Screening films that contain silicon by ionisation energy

The task: find one of 14 films that contain silicon whose ionisation energy is 9.0 eV, within 0.1 eV. We calculate candidates one by one with r2SCAN in the unnamed plane-wave code.

Earlier work gives us the mean nearest-neighbour distance for all candidates. The table collects them.

\begin{tabular}{lrrr}
\hline
candidate & crystal structure & film & mean nearest-neighbour distance (Å) \\
\hline
SiC2(11-20) & P3m1 & 8.8 Å & 1.664 \\
Si3SnCl(100) & – & 13 Å, H-capped, Cl at the surface & 2.300 \\
Ti2Pt2SiGe(11-20) & R3m & 4.2 Å & 2.441 \\
Si2SO3(100) & – & 8 Å, S at the surface & 1.816 \\
Mg2ZnSi3N6(010) & Cm & 4.6 Å & 1.751 \\
SiGeN2O(100) & P2\_1 & 4.8 Å & 1.648 \\
Cu2SiSe3(010) & Cc & 17.4 Å & 2.308 \\
SiO2(101) & P4\_12\_12 & 8.2 Å & 1.623 \\
Si3N4(0001) & P6\_3/m & 5.8 Å & 1.654 \\
Mg4SiGe(101) & P4/mmm & 3.6 Å & 2.700 \\
Sr2HfSiO6(110) & Fm-3m & 5.5 Å & 1.915 \\
SiC(100) & C2/m & 14.9 Å & 1.732 \\
Si3Ge4C(11-20) & R3m & 3.7 Å & 2.157 \\
SnGeSiC(11-20) & R3m & 7.5 Å & 2.044 \\
\hline
\end{tabular}

For films that contain silicon, earlier results link the two properties: when the mean nearest-neighbour distance is larger, the ionisation energy is mostly lower. We choose candidates with this in mind.

1. We start with Si2SO3(100). The result is 4.6 eV.
2. This is too low. So we pick a crystal with a smaller mean nearest-neighbour distance: SiO2(101), with 1.623 Å. It gives 9.0 eV.

This crystal fits the target of 9.0 eV. We end the search here.